At what thickness of a film with (10-10) faces does the mean nearest-neighbour distance of Pd2Si (P-62m) reach 2.459 Å, within 0.002 Å? We answer this with MACE-MPA-0 calculations in MACE 0.3.16. The settings open to us are limited to 5.7, 11.3, 17 and 22.6 Å.

We started at 17 Å, which gives 2.456 Å.

The value lies below the target, so a second point at 22.6 Å was calculated to fix the direction. It gives 2.460 Å. That falls within the tolerance, which ends the search after two runs.